To find the biaxial strain in the (001) plane at which BeTe (zinc blende) has an in-plane stress of 1.15 GPa (within 0.20 GPa), I did a series of GFN1-xTB runs with tblite. The set-up only allows runs at -1.6, -0.8, +0.8 and +1.6 %, so I can't check any intermediate values.

At +1.6 %, the starting point, the result was 2.32 GPa. Because more stretching needs more tensile stress, a value that is too high tells you which side of the range to search. I therefore went to +0.8 % and got 1.21 GPa. That falls within the tolerance, so no further runs were needed.